For MgMnSe2 (P-4m2), the pressure that gives a maximum zone-centre vibration frequency of 290.0 cm⁻¹, within 0.5 cm⁻¹, is sought with PBE calculations in the unnamed code. Runs can be made at 0, 0.5, 1 and 1.5 GPa and at no other settings.

Run one: 0.5 GPa, with 283.1 cm⁻¹. That is too low, and one run does not show which way to go. A second run at 1 GPa gives 286.7 cm⁻¹. On a straight line through the last two points, the target lies at about 1.46 GPa. A run at the nearest setting, 1.5 GPa, gives 290.2 cm⁻¹. The result lies within tolerance, and the search is complete after three runs.